Which biaxial strain in the (001) plane gives MoTeSe (Pm) a band gap of 0.683 eV, within 0.010 eV? Calculations with rev-vdW-DF2 in VASP settle this. We pick the answer from -0.8, 0, +0.8 and +1.6 %, because those are the only settings we can run.

We start at +0.8 % and get 0.566 eV. The result falls short, and a single run does not tell us which way to move. A run at -0.8 % gives 0.678 eV. With this result inside the tolerance, the search is complete.